Here 9 crystals of two elements are screened for a minimum direct gap of 1.56 eV, within 0.20 eV. The minimum direct gap of each candidate is computed separately with HSE06 in the unnamed code. The geometries used here come from an earlier relaxation with PBE.

The candidates and their known mean atomic masses are listed below.

| candidate | structure | mean atomic mass (u) |
|---|---|---|
| CdTe | wurtzite | 120.0 |
| SiO2 | P6_222 | 20.0 |
| SrO2 | I4/mmm | 39.9 |
| AlN | wurtzite | 20.5 |
| YbS | rock salt | 102.6 |
| GaN | P6_3/mmc | 41.9 |
| HgS | P3_221 | 116.3 |
| Nb2S5 | C2 | 49.4 |
| CuBr | wurtzite | 71.7 |

For crystals of two elements, earlier results link mean atomic mass and minimum direct gap. Those with a higher mean atomic mass mostly have a smaller minimum direct gap. This relation guides the choice.

The first calculation is for HgS. It yields a minimum direct gap of 2.83 eV. Since the result is too high, CdTe is chosen next for its higher mean atomic mass of 120.0 u. It yields 1.47 eV. CdTe meets the target of 1.56 eV with 1.47 eV. The search ends after two runs.